**Searching among crystals that contain antimony for a chosen maximum zone-centre phonon frequency without LO shift**

This section searches 12 crystals that contain antimony for one with a maximum zone-centre phonon frequency without LO shift of 651.41 cm⁻¹, to within 20.00 cm⁻¹. Candidates are calculated one at a time with MACE-MPA-0 in MACE 0.3.16.

The mean nearest-neighbour distance of each candidate, known from earlier calculations, is listed in the table below.

\begin{tabular}{lrr}
\hline
candidate & structure & mean nearest-neighbour distance (Å) \\
\hline
In5Au2Sb7 & R3m & 2.80 \\
TaSbSe4 & Cmmm & 2.60 \\
ScPdSb & half-Heusler & 2.76 \\
BSbN2 & R3m & 1.74 \\
Ba4Sb3 & I-43d & 3.53 \\
Y2BiSbO7 & Imma & 2.13 \\
LiSbTe2 & R-3m & 3.05 \\
AlGa7Sb2P6 & Pm & 2.42 \\
TlGe2SbN4 & I-4 & 2.04 \\
Y3ScNi4Sb4 & P-43m & 2.71 \\
AlSbAs2 & P-4m2 & 2.58 \\
Gd4BiSbS4 & P4/mmm & 2.90 \\
\hline
\end{tabular}

Earlier results for crystals that contain antimony indicate that a larger mean nearest-neighbour distance mostly goes together with a lower maximum zone-centre phonon frequency without LO shift. The choice of candidates was based on this.

Starting with TaSbSe4, the calculated maximum zone-centre phonon frequency without LO shift is 203.55 cm⁻¹.

Since the result lies below the target, the next candidate should have a smaller mean nearest-neighbour distance. This is BSbN2, with 1.74 Å, and its calculation gives 848.43 cm⁻¹.

By a linear estimate from the last two runs, the target lies at a mean nearest-neighbour distance of about 2.00 Å. The calculation for the nearest remaining candidate, TlGe2SbN4 with 2.04 Å, gives 661.14 cm⁻¹.

This value meets the target within the tolerance, so this crystal is the one being looked for.